The task is to find the biaxial strain in its plane at which ZrHfS4 (single layer) has a minimum direct gap of 1.147 eV, to within 0.020 eV. The calculations use PBEsol in GPAW. Only the following settings are available for runs: -1, 0, +1 and +2 %.

The first run, at 0 %, gives 1.032 eV. Too low, but a single point says nothing about the slope. We therefore run at −1 %, which gives 0.904 eV.

The linear estimate from the last two runs is about +0.9 %. The nearest setting we can use is +1 %, and it yields 1.153 eV. Since this is within the tolerance, the search is finished after three runs.